The question is at which share of Ir replaced by Pt the lattice parameter c of NiIr4 (R-3m) reaches 10.9496 Å, within 0.0100 Å. I answer it with PBEsol calculations in the unnamed code. I can run the calculations at 0, 37.5, 50, 87.5 and 100 % and at no other settings.

The first result, at 100 %, is 11.1508 Å. The first run was made at an extreme of the available settings, and the value obtained was too high. Only the settings on one side therefore remain, and 50 % is taken next. It gives 10.9502 Å. This lies within the tolerance, so I stop the search.